Among 10 crystals of space group Pmm2, one with a mean nearest-neighbour distance of 2.0424 Å, within 0.0200 Å, was searched for by calculating candidates one by one with PBEsol in VASP 6.6.1. For every candidate, the mean atomic mass is available beforehand, as listed below.

| candidate | mean atomic mass (u) |
|---|---|
| Na2ZnGeO4 | 31.0 |
| CrFeAuPt | 125.0 |
| ZnHg3TeS3 | 111.4 |
| Co2NiCu | 60.0 |
| KScSn2O6 | 41.7 |
| MgCdB2C2 | 30.4 |
| SnPb3Se4 | 132.0 |
| Zn3BiP | 87.2 |
| LaPt2SiGe | 126.0 |
| Cu5AuSn2 | 94.0 |

Guided by earlier results for crystals of space group Pmm2, candidates were chosen on the basis that a higher mean atomic mass mostly goes with a larger mean nearest-neighbour distance among them. For Co2NiCu, the first candidate, the calculated mean nearest-neighbour distance is 2.4466 Å. Next, MgCdB2C2 was chosen for its lower mean atomic mass of 30.4 u, since the previous value was too high. It yields 1.8900 Å. From the last two results, a straight line meets the target at a mean atomic mass of roughly 38.5 u. Among those left, KScSn2O6 is nearest with 41.7 u, and its result is 2.0768 Å. Following the linear estimate of about 39.6 u for the mean atomic mass, the next candidate was Na2ZnGeO4 (31.0 u), which yields 2.0306 Å. No other candidates were needed, because this crystal meets the target of 2.0424 Å within the tolerance.